The task is to find a biaxial strain in the (100) plane for SiGe2C (P-4m2). At that biaxial strain in the (100) plane, the volume per atom should be 15.956 Å³, within 0.050 Å³. Calculations with r2SCAN in VASP answer this. The settings at which a calculation may be performed are restricted to -2, -1, 0, +1 and +2 %.

Start at 0 %. The result is 16.400 Å³. So far the result was too high. It is known that stretching a crystal usually gives it more volume. That pointed to -2 % as the next setting. The run gave 15.924 Å³. At -2 % the value is 15.924 Å³. That is within the tolerance. The search is done after two runs. Exactly 15.956 Å³ lies at about -1.87 %. This follows from interpolating between the runs.